In this example we search 12 crystals of two elements for one with an effective hole mass of 0.94 mₑ, within 0.05 mₑ. Each candidate's effective hole mass is calculated in turn with PBE+D3(BJ) in GPAW. From earlier calculations we already know the minimum direct gap of each candidate:

```
candidate  structure  minimum direct gap (eV)
PCl5          P2_1/c                      2.4
CdTe        wurtzite                      0.8
YCl3            C2/m                      4.6
SeS2              C2                      1.6
MoS2        P6_3/mmc                      1.7
BiS2            C2/m                      1.2
GaTe            C2/m                      0.8
AuI         P4_2/ncm                      1.6
ZrS2          P6_3mc                      1.4
GaSe        P6_3/mmc                      0.8
MgI2       CdI2 type                      3.8
MgCl2           Ibam                      5.0
```

For crystals of two elements, earlier results suggest that the effective hole mass is mostly larger where the minimum direct gap is larger. This is our guide in choosing the next candidate.

The search starts with AuI, for which we obtain 0.52 mₑ.

That is too low, so we pick a crystal with a larger minimum direct gap: PCl5, whose minimum direct gap is 2.4 eV. It gives 3.49 mₑ.

A straight line through the last two results puts the target at a minimum direct gap of about 1.7 eV. Of the crystals left, MoS2 comes nearest, with 1.7 eV, and it gives 0.71 mₑ.

It is worth pausing to see why we stop here. The guiding rule, together with what we have calculated, tells us that minimum direct gap ought to lie between 1.7 eV and 2.4 eV. When we check the remaining candidates, none of them does. The best result we obtained was for MoS2, at 0.71 mₑ, after three runs in all.